Goal: pick, from 13 crystals of space group I-4, a crystal with a mean nearest-neighbour distance of 1.3025 Å within 0.0400 Å. The mean nearest-neighbour distance comes from MACE-MPA-0+D3(BJ) runs in MACE, one candidate at a time.

We have the mean atomic mass for all candidates in advance, as listed here.

| candidate | mean atomic mass (u) |
|---|---|
| HfGe2SnO8 | 48 |
| Li3AgH8N4 | 12 |
| Hg2GeSnP4 | 90 |
| MgZrHfPbO6 | 60 |
| Cd2SiGeN4 | 48 |
| Al4As3PO16 | 26 |
| SiGeO4 | 27 |
| BaCaTiSnO6 | 44 |
| SiGePb2O8 | 54 |
| Zr2HfSiO8 | 43 |
| AlInHgTe4 | 122 |
| AlPO4 | 20 |
| MgHgPb2As4 | 117 |

Within crystals of space group I-4, a higher mean atomic mass mostly means a larger mean nearest-neighbour distance, as earlier results show. This trend steers the selection.

We start with MgHgPb2As4, which gives 2.6372 Å. Above target. Next comes Li3AgH8N4, with a lower mean atomic mass (12 u), and the result is 1.3124 Å. This crystal meets the target of 1.3025 Å, so the search ends after two runs.